Finding the strain along [110] under uniaxial stress at which ZrO2 (P4_2/nmc) reached the minimum direct gap we wanted

What we set out to find was the strain along [110] under uniaxial stress that brought the minimum direct gap of ZrO2 (P4_2/nmc) to 3.92 eV within 0.01 eV, using PBEsol calculations in VASP. Only the settings 0, +1, +2 and +3 % are admissible for the calculations.

Our first try was at 0 %, which came out at 4.09 eV.
That first run, at the outermost setting, gave a value that was too high. Nothing lay past it, so we went the other way to +2 %, and the result was 3.92 eV.
That fell inside the tolerance, and we were done after two runs.